Ge4Se3S (Pm): which strain along [010] under uniaxial stress gives a minimum direct gap of 1.230 eV, to within 0.010 eV? Calculations with r2SCAN+rVV10 in VASP should answer this. The available settings are -2, -1, 0, +1 and +2 %. No runs are possible between or beyond them.

Began at 0 % and got 1.117 eV. Since the value is too low and one run cannot show the trend, a run at -1 % follows. It gives 1.060 eV.

Drawing a straight line through the last two points puts the target near +2.0 %. The closest setting on offer is +2 %. Result: 1.234 eV. Result at +2 % is 1.234 eV, which is within tolerance. Stopping here, three runs in all.